**Finding the biaxial strain in the (001) plane at which ZnSnP2 (I-42d) reaches a set band gap**

Problem: at which biaxial strain in the (001) plane does the band gap of ZnSnP2 (I-42d) reach 1.664 eV, within 0.010 eV? Calculations with HSE06 in VASP answer this. All structures come from an earlier relaxation with PBEsol, a different method. Only the following settings are available: -1, 0, +1 and +2 %.

At +2 %, the first run gives 1.548 eV. Result of the first run: too low, at an extreme setting. That leaves the settings on one side only. Next: +1 %, which gives 1.661 eV. The search therefore ends here, after two runs, with a result close enough to 1.664 eV.